A formation energy of -0.392 eV/atom, within 0.040 eV/atom, is sought among 12 crystals of space group Pmm2, calculating the candidates one by one with r2SCAN+D3(BJ)-ATM in the unnamed code.

The table below lists the mean nearest-neighbour distance of every candidate, taken from earlier calculations.

| candidate | mean nearest-neighbour distance (Å) |
|---|---|
| Zn4Te3S | 2.49 |
| ZnSn3O4 | 2.10 |
| Hg4Te3S | 2.70 |
| Nb2CuIr | 2.73 |
| Al2In2SbAsP2 | 2.48 |
| In4SbAsP2 | 2.61 |
| SrHgPI | 2.82 |
| TaWMo2As4 | 2.55 |
| CuIrW2 | 2.69 |
| TaWMo2N4 | 2.17 |
| Zn2Hg2Te3S | 2.57 |
| CuIrMo2 | 2.68 |

Earlier results for crystals of space group Pmm2 show that those with a larger mean nearest-neighbour distance mostly have a higher formation energy. The choice of candidate follows this rule.

For CuIrW2, the first candidate, the formation energy comes out as 0.031 eV/atom. Too high. Moving to a smaller mean nearest-neighbour distance, the next candidate is Al2In2SbAsP2 (2.48 Å), which gives -0.399 eV/atom. The crystal sought is thus found, its value meeting the target of -0.392 eV/atom within the tolerance.